SiGe2SnO8 (Imm2): the pressure that gives a mean nearest-neighbour distance of 1.8428 Å within 0.0010 Å is sought. Each run uses MACE-MPA-0 in MACE. Runs are possible only at 0, 4, 8 and 12 GPa.

The first calculation, at 0 GPa, returns 1.8616 Å.

Current result: too high. Because pressure usually brings the atoms closer together, 8 GPa is the setting to try next. The run gives 1.8431 Å.

The target is met within tolerance after two runs. No further runs.